Question: at which biaxial strain in the (001) plane does ThO2 (fluorite) reach a static permittivity of 18.91, to within 0.20? The answer comes from PBEsol+D3(BJ)-ATM calculations run in the unnamed plane-wave code. The available runs cover -2, -1, 0, +1 and +2 %, and nothing in between or beyond.

At 0 %, the first result is 19.26. The target is lower than that, but one point isn't enough to know which way to go. A run at -2 % gives 17.91. With the target between the values at -2 % and 0 %, the next run goes to -1 % and comes out at 18.50. The results for -1 % and 0 % bracket the target of 18.91, and there is no setting between them. Neither is within the tolerance, so the search stops without a match. The nearest result is 19.26, from 0 %. Connecting the two results by a straight line, the target is met at about -0.5 %.